The task is to find, among 12 crystals that contain niobium, one with a longitudinal speed of sound of 6.9 km/s, to within 0.1 km/s. Each candidate needs its own PET-OMat-S calculation in UPET.

The table below lists the mean atomic mass of every candidate, which is already known.

| candidate | structure | mean atomic mass (u) |
|---|---|---|
| NbMoSi2 | R-3m | 61.26 |
| Nb5P6 | P6_3/mcm | 59.12 |
| NbMoSiC | P3m1 | 57.24 |
| NbMo2 | cubic Laves | 94.94 |
| ZrNbCN | P3m1 | 52.54 |
| Nb3MoN4 | Pmm2 | 53.84 |
| Nb2GaRh | Pmmm | 89.61 |
| TiNbCu2 | Pmmm | 66.97 |
| Zr2TaNbC2N2 | Pm | 63.54 |
| Ta3NbSe8 | C2/m | 105.63 |
| Nb6MoN7 | R-3m | 53.67 |
| TaNbN | P3m1 | 95.95 |

Among crystals that contain niobium, those with a higher mean atomic mass mostly have a lower longitudinal speed of sound in earlier results, and this guides our choice. For Nb3MoN4, the first candidate, you obtain 8.2 km/s. The result lies above the target. You move to a higher mean atomic mass and pick TiNbCu2 (66.97 u), which yields 5.0 km/s. A straight line through the last two results puts the target at a mean atomic mass of about 59.17 u. Of the candidates left, Nb5P6 comes nearest with 59.12 u, and it gives 5.7 km/s. To raise the value, you take NbMoSiC, with a lower mean atomic mass (57.24 u), and obtain 6.9 km/s. That matches the target of 6.9 km/s, and the search ends after four runs.